Which of 12 crystals that contain manganese has a mean nearest-neighbour distance of 2.65 Å, within 0.03 Å? We calculate the mean nearest-neighbour distance one candidate at a time with PBE in VASP.

The table below gives the known mean atomic mass of every candidate.

```
candidate    structure  mean atomic mass (u)
MnCoNi            P3m1                 57.52
MnO2          I4_1/amd                 28.98
Mn2Fe2Ni3Pd       Pmmm                 63.01
MnFeCoNi          P4mm                 57.10
MnCdTe2           R-3m                105.64
MnPbS2            C2/m                 81.56
CaMnSnO4          Imma                 39.67
Ti2MnMo           P2/m                 61.66
Mn3NiPdPt         Pmm2                 87.50
MnPb             P2_13                131.07
MnAlInCo          Imma                 63.92
MnFeB             Fmmm                 40.53
```

The choice is guided by earlier results for crystals that contain manganese, where a higher mean atomic mass mostly went along with a larger mean nearest-neighbour distance. First up is MnPbS2, which gives 2.71 Å. That result is too high, so a crystal with a lower mean atomic mass comes next: MnAlInCo, whose mean atomic mass is 63.92 u. It gives 2.67 Å. The value is within the tolerance, so the search ends with this crystal after two runs.